**On the thickness of a film with (110) faces required for a given minimum direct gap in CdS (zinc blende)**

The question addressed here is what thickness of a film with (110) faces gives CdS (zinc blende) a minimum direct gap of 1.676 eV, allowing a deviation of 0.040 eV. It is answered by calculations with PBE in VASP 6.6.1. The setting may take the values 4.2, 8.4, 12.6 and 16.8 Å and no others.

A first calculation at 16.8 Å gives a value of 1.370 eV.

With the first run at the outermost setting and its value too low, only settings on the opposite side are left to consider. The next run, at 8.4 Å, gives 1.667 eV.

This result is close enough to the target, within the stated tolerance, and the search ends at this point.